Our aim is a lattice parameter a of 4.173 Å for MgZnPI (P3m1), within 0.010 Å, by choosing the pressure. We find the right setting through PBEsol calculations done with VASP. For this question, results are available only for 0, 2, 4 and 8 GPa.

Our starting point is 0 GPa. There the result is 4.275 Å. We know that pressure usually shortens the lattice parameters. With the current value too high, this points to 4 GPa as the next setting, and the run there gives 4.173 Å. The result is within the tolerance of the target value, so no further runs are needed. In total the search took two runs.